## The strain along [001] under uniaxial stress required for a set uniaxial stress in ScAl2InN4 (I-4)

We seek the strain along [001] under uniaxial stress at which ScAl2InN4 (I-4) has a uniaxial stress of 2.60 GPa, to within 0.20 GPa. The uniaxial stress is calculated with PBEsol using the unnamed plane-wave code. Consider only -2.4, -1.2, +1.2 and +2.4 %, since runs at any other setting are not possible here.

A first calculation at +1.2 % gives 1.17 GPa. With the value too low, the next setting is chosen on the side indicated by the fact that more stretching needs more tensile stress. This is +2.4 %, and the result is 2.47 GPa. This lies within the tolerance, and the search ends.